# Mean nearest-neighbour distance of NiSi2 (fluorite) as a function of shear strain between [110] and [001]

Calculations with mBEEF in VASP 6.6.1 are carried out at several settings of shear strain between [110] and [001] in order to determine where the mean nearest-neighbour distance of NiSi2 (fluorite) reaches 2.2936 Å, within 0.0010 Å. Calculations are available only at the following settings: 0, +2.25, +4.5 and +6.75 %.

A first calculation is carried out at +2.25 %. It gives 2.3131 Å.
Being above the target, this result calls for a second run to show the direction of change. At +4.5 %, the value is 2.3039 Å.
From the last two points, a linear estimate puts the target at roughly +7.0 %. Using +6.75 %, the nearest available setting, the calculation gives 2.2942 Å.
The deviation from 2.2936 Å is within the tolerance. The search is therefore complete after three runs.

All runs discussed in this section are collected in the following table, ordered as they were made.

```
strain (%)  mean nearest-neighbour distance (Å)
2.25                                     2.3131
4.5                                      2.3039
6.75                                     2.2942
```